Among 9 crystals that contain silicon, one with an effective hole mass of 2.09 mₑ, within 0.06 mₑ, was to be found. Candidates were calculated one at a time with LDA in Quantum ESPRESSO 7.5. The calculations were done on structures that had previously been relaxed with PBEsol.

From earlier calculations, the following values of band gap are available for the candidates:

| candidate | structure | band gap (eV) |
|---|---|---|
| TiSi2N4 | R3m | 1.541 |
| Hf2SiN4 | Cc | 2.221 |
| HfSiC2 | P3m1 | 1.190 |
| ScGaSi2O7 | C2 | 4.092 |
| Si2GeSnO8 | Pm | 2.276 |
| Y2SiGeO7 | Cm | 4.390 |
| Ca2SiO4 | I4/mmm | 4.204 |
| Si2GeSnO8 | Pmmm | 2.103 |
| SiGeO4 | Cmmm | 3.044 |

In the search, use was made of earlier results for crystals that contain silicon, which show that a larger effective hole mass is mostly found together with a larger band gap.

1. The first candidate taken was TiSi2N4, and its effective hole mass came out as 1.02 mₑ.
2. Too low, so the search moved to a larger band gap, choosing SiGeO4 at 3.044 eV. It gave 1.26 mₑ.
3. Too low a result was obtained, and the next candidate, Y2SiGeO7, was picked for its larger band gap of 4.390 eV. Its result is 2.85 mₑ.
4. By a linear estimate through the last two results, the target lies at a band gap of about 3.747 eV. Among the remaining candidates, ScGaSi2O7 is closest, at 4.092 eV, and gave 2.11 mₑ.

A value of 2.11 mₑ was obtained for ScGaSi2O7, which meets the target of 2.09 mₑ. Four runs were needed in all.